The aim is to find, among 12 crystals that contain zinc, one with a formation energy of -0.618 eV/atom (tolerance 0.050 eV/atom). Each candidate is calculated in turn with WC in SIESTA. The mean nearest-neighbour distance of each candidate is known from earlier calculations and listed below.

| candidate | structure | mean nearest-neighbour distance (Å) |
|---|---|---|
| Zn2Cd2Te3Se | Pmm2 | 2.6194 |
| ZnAg6Si | Pmm2 | 2.7487 |
| Zn2SeS | R-3m | 2.5678 |
| Zn4Hg4Se3S5 | Cm | 2.3921 |
| ZnSiTe3 | R3c | 2.6997 |
| Zn3CdSe4 | P-43m | 2.4961 |
| Zn4CdCuO6 | R3 | 1.9779 |
| MnZn3 | Cu3Au type | 2.6437 |
| Zn3TeS2 | I-4m2 | 2.4069 |
| HfZnO3 | R-3 | 2.0265 |
| Mg2ZnPd | Heusler | 2.7639 |
| ZnAg2SnS4 | Aem2 | 2.3954 |

Among crystals that contain zinc, a larger mean nearest-neighbour distance has mostly gone with a higher formation energy in earlier results. The choice follows this. We start with MnZn3, which gives -0.048 eV/atom. Above the target, hence Zn3TeS2 next, whose mean nearest-neighbour distance of 2.4069 Å is smaller. Result: -0.590 eV/atom. That is within tolerance. This crystal is the one looked for, and the search ends.